## Search over strain along [11-20] under uniaxial stress for a set mean nearest-neighbour distance in InP (wurtzite)

GFN1-xTB calculations in tblite are used to find the strain along [11-20] under uniaxial stress that gives InP (wurtzite) a mean nearest-neighbour distance of 2.588 Å. A result within 0.001 Å counts as a match. Runs are available only at -2.4, -1.6, -0.8 and 0 %.

First run: 2.575 Å at -2.4 %. So far the result is too low. Since stretching a crystal usually moves its atoms apart, the search moves to -0.8 %. The value there is 2.584 Å. By a straight line through the last two results, the target lies at about -0.09 %. 0 % is the nearest setting that can be used. It gives 2.588 Å. This is within the tolerance of the target. The search ends.